## ScHf2Nb (Pmm2): finding the biaxial strain in the (001) plane that gives the wanted density

The question is at what biaxial strain in the (001) plane the density of ScHf2Nb (Pmm2) reaches 9.603 g/cm³, to within 0.020 g/cm³. It is answered by calculations with PBE in VASP. We can run at -1.5, -0.75, 0, +0.75 and +1.5 % and at no other settings.

A first calculation at 0 % comes out at 9.530 g/cm³. Because stretching a crystal usually lowers its density, and the current value is too low, −1.5 % is the setting to try next. It gives 9.677 g/cm³.

By a linear estimate the target sits at about −0.74 %, so the next run is at the nearest available setting, −0.75 %. Result: 9.602 g/cm³. That is within the tolerance of the target, so the search stops here after three runs.

Table of runs below, listed in the order they were carried out.

```
strain (%)  density (g/cm³)
0                     9.530
−1.5                  9.677
−0.75                 9.602
```